The question was which of 9 crystals that contain indium had a Debye temperature of 403 K, within 9 K. We calculated the Debye temperature one candidate at a time, with PBEsol in VASP.

The mean nearest-neighbour distance of every candidate was already known from earlier calculations. Here they are.

| candidate | mean nearest-neighbour distance (Å) |
|---|---|
| ScIn2Cu3O6 (C2/m) | 1.9069 |
| LuZnInNi (F-43m) | 2.7976 |
| ScIn3O6 (R3) | 2.1044 |
| Al2In2SbP3 (Amm2) | 2.4675 |
| Sc2GaInO6 (R-3) | 2.0214 |
| AlIn3Sb4 (I-42m) | 2.7322 |
| MnInCl3 (R3m) | 2.5879 |
| Ga3In2As5 (Cm) | 2.4881 |
| Ga4InAs5 (I-4m2) | 2.4747 |

We relied on a trend seen in crystals that contain indium. Where the mean nearest-neighbour distance was larger, the Debye temperature was mostly lower. The next candidate was picked on that basis.

The first candidate was LuZnInNi. Its Debye temperature came out as 260 K. The value fell short, so we moved to a smaller mean nearest-neighbour distance. Al2In2SbP3, at 2.4675 Å, gave 321 K. The linear estimate gave a mean nearest-neighbour distance of about 2.0238 Å. Sc2GaInO6, at 2.0214 Å, was the nearest candidate left. Its result was 526 K. Too high. The next candidate needed a larger mean nearest-neighbour distance. ScIn3O6 had 2.1044 Å and gave 462 K. The search ended without a match. The results so far and the search rule put the wanted mean nearest-neighbour distance between 2.1044 Å and 2.4675 Å. No untried candidate lay in that range. The closest result was that of ScIn3O6, at 462 K.